### Tuning the mean nearest-neighbour distance of Sb2Se3 (Pnma) by biaxial strain in the (010) plane

The mean nearest-neighbour distance of Sb2Se3 (Pnma) should come to 2.6546 Å, within 0.0007 Å. I search over the biaxial strain in the (010) plane, with r2SCAN+D3(BJ) in the unnamed code. Only -3, -2, -1 and 0 % can be computed, so I stay with those.

I start at 0 %. It gives 2.6411 Å. I started at one end of the available settings and the value was too low. Every remaining setting lies on one side. With −2 % the value is 2.6505 Å. A straight line through the last two runs reaches the target at about −2.9 %. The nearest setting available is −3 %, which gives 2.6544 Å. This result is within the tolerance, so no further runs are needed.